The question here is at which share of N replaced by C the formation energy of TaNbN2 (Pm) reaches -1.191 eV/atom, within 0.060 eV/atom. We answer it with r2SCAN calculations in VASP 6.6.1. Only a fixed set of settings is available for runs, namely 0, 16.7, 66.7, 83.3 and 100 %.

Starting at 0 %, we get -1.382 eV/atom. With the first run at one end of the range and its value too low, the remaining choices all lie on one side. Running 16.7 % gives -1.228 eV/atom. This falls inside the tolerance, so the search is finished.